For Sn4Se7S (C2), the share of Sn replaced by Si is to be found at which the band gap comes to 2.534 eV, with a tolerance of 0.050 eV. The runs are done with HSE06 in the unnamed code. Prior to these calculations, the structures were relaxed with r2SCAN. Runs can be performed at the following settings only: 0, 25, 50, 75 and 100 %.

A starting run at 75 % yields 2.890 eV. Too high a value is found, but one run does not show the direction. A second run at 100 % gives 3.439 eV. About 59 % is obtained as a linear estimate from the last two runs. 50 % is the nearest setting available, and 2.632 eV is found there. Since the last step was in the right direction but too small, 25 % is calculated next, yielding 2.501 eV. The target of 2.534 eV is reached within the tolerance. No further settings were tried. About 31.3 % is obtained by interpolation as the setting for exactly 2.534 eV.